# Finding the right biaxial strain in the (001) plane for a chosen Fermi velocity in Pt3Rh (Cu3Au type)

The goal is a Fermi velocity of 3.47 ×10⁵ m/s for Pt3Rh (Cu3Au type), give or take 0.01 ×10⁵ m/s. The question is what biaxial strain in the (001) plane gets there. We use PBEsol calculations in the unnamed plane-wave code to find out. Runs were possible at a fixed set of settings only. These were -1.2, 0, +1.2 and +2.4 %.

The first run is at -1.2 %. It gives 3.58 ×10⁵ m/s. With +1.2 %, the value is 3.47 ×10⁵ m/s. This setting comes next because the first run, at one end of the range, gave a value that was too high. Only one side was left to try. The target is reached, and the search ends after two runs.